Calculations at the PBEsol level with Quantum ESPRESSO 7.5 were used to find the share of F replaced by Br for which the transverse speed of sound of RbF (rock salt) equals 1.921 km/s to within 0.020 km/s. Only the settings 0, 25, 50, 75 and 100 % could be sampled in the calculations.

A value of 1.423 km/s resulted from the initial run at 100 %. The first run was performed at an end of the range of settings and fell short of the target. The remaining candidates therefore lay on one side only, and the calculation was repeated with 50 %, giving 1.616 km/s. Since the previous change was insufficient though correct in direction, the next run was made further on, at 25 %, yielding 1.740 km/s. The last step went in the right direction but not far enough, so 0 % was tried next. It gave 1.917 km/s. With this value, the target is reproduced within the tolerance, and the search was terminated.